## Crystals that contain aluminium with a given formation energy

Which of 17 crystals that contain aluminium has a formation energy of -3.099 eV/atom, within 0.100 eV/atom? The formation energy is calculated for one candidate at a time with PBE in CP2K. For each candidate, the volume per atom from earlier calculations is as follows.

```
candidate,volume per atom (Å³)
Nb2AlC (R-3m),15.0
AlInB10As12 (Cm),15.9
ZnAlGe (P4mm),18.3
LaAl3 (P6_3/mmc),22.5
TiAl2 (Fddd),16.7
AlNi (CsCl type),12.1
SrAl2Ge2 (P-3m1),23.8
GaAlSb2 (R3m),30.3
Al2GaInO6 (P-6m2),11.3
TiAl3 (Pmm2),16.2
AlGa2N3 (Cm),11.5
LaScAl2O6 (I-42m),10.4
Al4GaSb5 (R3m),30.4
TiAl2Mo (P4/mmm),15.7
Al2SiGeO7 (Cm),10.8
Al5As4P (R3m),23.0
TiAl3 (Cu3Au type),15.7
```

Candidates are selected according to a trend among crystals that contain aluminium: earlier results show that a larger volume per atom mostly goes with a higher formation energy. The first calculation, of LaAl3, yields -0.454 eV/atom. Too high, so the search turns to a smaller volume per atom, choosing LaScAl2O6 (10.4 Å³), which gives -3.138 eV/atom. It is thus the crystal sought, found after two runs.